## Finding a crystal with a given work function among films that contain oxygen

Which of 12 films that contain oxygen has a work function of 6.38 eV, to within 0.10 eV? Calculations with PBEsol in Quantum ESPRESSO, one candidate at a time, answer this.

Earlier calculations provide the mean nearest-neighbour distance for every candidate, shown here.

| candidate | crystal structure | film | mean nearest-neighbour distance (Å) |
|---|---|---|---|
| MoO2(001) | Fd-3m | 4.1 Å | 1.937 |
| TiNiO3(0001) | R-3 | 13.6 Å | 1.884 |
| BaSrRuO4(100) | I4mm | 7.8 Å | 2.141 |
| MgFe2O3(001) | I4/mmm | 12.9 Å | 2.082 |
| TiO(11-20) | WC type | 7.0 Å | 2.057 |
| Sc2S2O(0001) | – | 7 Å, S at the surface | 2.316 |
| Ti2SO(010) | Imm2 | 9.2 Å | 2.118 |
| TiNbO4(100) | I-4m2 | 3.9 Å | 1.867 |
| IrMoO5(110) | Amm2 | 6.8 Å | 1.793 |
| Na2LiSbO4(11-20) | P-6m2 | 9.0 Å | 1.993 |
| SrFeCuO3(010) | Amm2 | 3.9 Å | 1.930 |
| TaWO4(100) | Cmmm | 7.0 Å | 1.957 |

For films that contain oxygen, previous results suggest that the work function is usually smaller when the mean nearest-neighbour distance is larger. This steers the search.

1. The search begins with MoO2(001), giving 4.92 eV.
2. Too low, then, so we look for a smaller mean nearest-neighbour distance and pick TiNbO4(100) (1.867 Å). The result is 3.98 eV.
3. With TiNbO4(100), the result moves further from the target rather than closer, so the mean nearest-neighbour distance alone cannot guide the search. We keep going. Since the value is too low, a crystal with a smaller mean nearest-neighbour distance comes next. That is IrMoO5(110), at 1.793 Å, and it yields 6.40 eV.

This is the crystal in question, found after three runs.